## Search of crystals of space group P-3m1 that contain nitrogen for a crystal of given maximum zone-centre phonon frequency without LO shift

Question: which of 12 crystals of space group P-3m1 that contain nitrogen reaches a maximum zone-centre phonon frequency without LO shift of 861.3 cm⁻¹, within 20.0 cm⁻¹? I compute candidates one by one using SevenNet-0 in SevenNet 0.13.0. I start from the mean nearest-neighbour distances of the candidates, which earlier calculations provide:

| candidate | mean nearest-neighbour distance (Å) |
|---|---|
| Zr2HfN3 | 2.2785 |
| Ti3CN2 | 2.1298 |
| Hf2GeN4 | 1.9309 |
| TaNbN2 | 2.2130 |
| WMo2N3 | 2.1866 |
| Hf2SiN4 | 1.8901 |
| Zr3CN2 | 2.3110 |
| Ti5NbN6 | 2.1332 |
| Cr2MoN3 | 2.0422 |
| Hf2TiCN2 | 2.2297 |
| Hf2CN4 | 1.7188 |
| Hf2MoCN2 | 2.2409 |

I rely on a trend from earlier results for crystals of space group P-3m1 that contain nitrogen: those whose mean nearest-neighbour distance is larger mostly have a maximum zone-centre phonon frequency without LO shift that is lower.

1. I start with Hf2MoCN2, which gives 536.3 cm⁻¹.
2. Since the value falls short, I move to a smaller mean nearest-neighbour distance and choose Ti3CN2 (2.1298 Å). The result is 628.5 cm⁻¹.
3. Fitting a straight line to the last two results gives a mean nearest-neighbour distance of about 1.8493 Å. The nearest candidate left is Hf2SiN4, at 1.8901 Å, which gives 1082.6 cm⁻¹.
4. A straight line through the last two results puts the target at a mean nearest-neighbour distance of about 2.0069 Å. Of those left, Cr2MoN3 comes nearest (2.0422 Å), and it gives 656.9 cm⁻¹.
5. The linear estimate from the last two runs is a mean nearest-neighbour distance near 1.9692 Å. The closest remaining candidate is Hf2GeN4, at 1.9309 Å. It gives 872.8 cm⁻¹.

This is the crystal I was looking for, so the search ends here.